Finding the strain along [0001] under uniaxial stress that gives FeCo2MoP2 (P-62m) a chosen mean nearest-neighbour distance

At which strain along [0001] under uniaxial stress does the mean nearest-neighbour distance of FeCo2MoP2 (P-62m) come to 2.232 Å, within 0.001 Å? I used PBE calculations in the unnamed code to find out. I can only run the calculation at the following settings: 0, +1, +2 and +3 %.

My first run was at 0 %, and the result is 2.247 Å. My first run used a setting at one end of the range, and its value came out too high. That leaves only the settings on one side, so I ran +2 % next. It gives 2.237 Å. The linear estimate from the last two runs is about +3.0 %. I used +3 %, the nearest setting available, and it gives 2.232 Å. With this result the search is finished, after three runs in total.